**Finding the thickness of a film with (110) faces at which LiBO2 (I-42d) reaches a wanted band gap**

This search targets a band gap of 5.79 eV (within 0.02 eV) for LiBO2 (I-42d), varying the thickness of a film with (110) faces. All runs use rSCAN in VASP. We used structures previously relaxed at the PBE level. Runs can be performed at 4.5, 6, 7.4 and 8.9 Å, but not at any intermediate setting.

Our first run is at 6 Å and gives 6.10 eV.

The value is above the target. A second run at 4.5 Å is needed to find the direction, and gives 5.80 eV.

This lies within the tolerance, which completes the search.